**Search among crystals of space group P2_13 for a target volume per atom**

Among 11 crystals of space group P2_13, one with a volume per atom of 25.0 Å³ (tolerance 0.4 Å³) is sought. Candidates are calculated one by one using PBE+U in VASP. For guidance, the mean atomic mass of each candidate is known and tabulated here.

```
candidate  mean atomic mass (u)
EuMgNi                     78.3
MnSiO4                     24.5
TlFeGeO4                   56.7
RbK2GdS3                   59.6
CsMnBO3                    41.1
Cs2RbCoO3                  65.5
RbMnBO3                    33.2
Rb3CrO3                    50.9
Na3CrO3                    24.1
EuIrAs                    139.7
CsRb2CrO3                  57.7
```

Among crystals of space group P2_13, a higher mean atomic mass has mostly gone with a larger volume per atom in earlier results, and the search uses this to choose the next candidate.

First candidate: Cs2RbCoO3. Calculated volume per atom: 27.1 Å³.

The value exceeds the target. Next is Rb3CrO3, which has a lower mean atomic mass (50.9 u). Result: 25.2 Å³.

The search ends here with this crystal. Total: two runs.